Target: a volume per atom of 12.374 Å³, within 0.100 Å³. Candidates: 11 crystals that contain nitrogen. Method: PET-OMAD-S+D3(BJ) in UPET 0.3.1, one candidate per run. Candidates, with their mean atomic mass as already known:

```
candidate  structure  mean atomic mass (u)
NaNO3           R-3c                    17
ScAl2InN4         Pm                    34
Ga2InN3           Cm                    49
Sc2GaInN4      P-42m                    41
AlBAsN           R3m                    32
Al3GaB2N6         Cm                    21
YInB2N4          R3m                    35
AlIn3N4           Cm                    53
MgSiN2           R3m                    20
KMgScN2        P-4m2                    27
Ga5In3N8        P3m1                    50
```

Previous results on crystals that contain nitrogen indicate that the volume per atom is mostly larger when the mean atomic mass is higher. This trend directs the search.

First, Ga5In3N8 is calculated. Result: 12.663 Å³.

Too high. A crystal with a lower mean atomic mass is chosen, Ga2InN3 (49 u), and gives 12.474 Å³.

The crystal meets the criterion, so no further candidate is needed. Total: two runs.